There are 10 films that contain selenium to choose from. We want an ionisation energy of 6.542 eV, with a tolerance of 0.070 eV. The unnamed code computes one candidate at a time with r2SCAN+D3(BJ).

The mean nearest-neighbour distances below are taken from earlier calculations, one per candidate.

| candidate | crystal structure | film | mean nearest-neighbour distance (Å) |
|---|---|---|---|
| Ag2SnSeS2(100) | Cmc2_1 | 12.2 Å | 2.43 |
| Ag2HgGeSe4(100) | I-42m | 8.8 Å | 2.45 |
| Sr5TeSe4(001) | I4/m | 12.6 Å | 3.10 |
| SrAgBiSe3(010) | P2_1/m | 10.4 Å | 2.74 |
| ZnCdSeS(11-20) | R3m | 12.0 Å | 2.40 |
| NaAuSe(11-20) | P6_3/mmc | 4.4 Å | 2.54 |
| BaSe2(010) | C2/c | 9.6 Å | 2.68 |
| Ag2SeO4(001) | Fddd | 9.4 Å | 1.86 |
| InCuSe2(110) | I-42d | 10.2 Å | 2.42 |
| Zr5Se2O8(101) | – | 15 Å, Se at the surface | 2.18 |

We limit the rule to films that contain selenium. For these, earlier results show that a larger mean nearest-neighbour distance mostly means a lower ionisation energy. The next candidate is chosen accordingly. We start with Sr5TeSe4(001). The result is 4.734 eV. This is too low. So a crystal with a smaller mean nearest-neighbour distance comes next. That is ZnCdSeS(11-20), with a mean nearest-neighbour distance of 2.40 Å. It gives 5.909 eV. Too low. The next candidate needs a smaller mean nearest-neighbour distance. We take Zr5Se2O8(101), at 2.18 Å. The result is 6.263 eV. The value falls short of the target. We pick a smaller mean nearest-neighbour distance. Ag2SeO4(001) has 1.86 Å and yields 6.582 eV. Ag2SeO4(001) meets the target with 6.582 eV. The search took four runs.